# Selection of a crystal with a chosen band gap from crystals of three elements

The goal is a crystal with a band gap of 1.5 eV, within 0.1 eV, from among 10 crystals of three elements. Each candidate is computed separately using HSE06 in PySCF 2.15.1. The crystal structures were relaxed beforehand with PBE. For all candidates, the mean atomic mass is known in advance. The values are as follows.

| candidate | structure | mean atomic mass (u) |
|---|---|---|
| Pb2TeS | Pm | 144 |
| BaSnO3 | cubic perovskite | 61 |
| SnPbO3 | P4mm | 75 |
| HgZnTe2 | P3m1 | 130 |
| In2PN | P3m1 | 69 |
| Cd3HgSe4 | Pm | 107 |
| Ag3BrCl2 | P-6m2 | 79 |
| Al3InN4 | P-43m | 31 |
| Al2InN3 | P3m1 | 35 |
| SnPb2S3 | P-3m1 | 105 |

Previous results for crystals of three elements relate the two properties. Those with a higher mean atomic mass mostly have a smaller band gap, and this directs the choice.

Cd3HgSe4 is calculated first and gives a band gap of 0.7 eV. The result falls short of the target. The next candidate should have a lower mean atomic mass, and SnPbO3, at 75 u, is chosen. It yields 1.9 eV. A straight line through the two most recent points reaches the target at a mean atomic mass of roughly 86 u. The nearest candidate left is Ag3BrCl2, at 79 u, and its result is 1.5 eV. This crystal is the one sought, and the search ends.